## ZrO2 (P2_1/c): finding the shear strain between [010] and [100] that gives the wanted mean nearest-neighbour distance

We want the mean nearest-neighbour distance of ZrO2 (P2_1/c) to be 2.0812 Å, give or take 0.0004 Å. The setting we change is the shear strain between [010] and [100]. Each run is an r2SCAN calculation in VASP 6.6.1. Only a fixed set of settings can be run: 0, +1.5, +3 and +4.5 %.

We start at 0 %. The result is 2.0894 Å. The first run sat at one end of the settings, and the value was too high. There is nowhere to go but the other way. So the next run uses +1.5 %, which gives 2.0873 Å. The value moved toward the target, but not all the way. The next setting is +3 %, further on. There we get 2.0850 Å. Draw a straight line through the last two results. It hits the target near +5.5 %. We run at +4.5 %, the closest setting we have, and get 2.0814 Å. This is close enough to the target of 2.0812 Å, and we stop after four runs.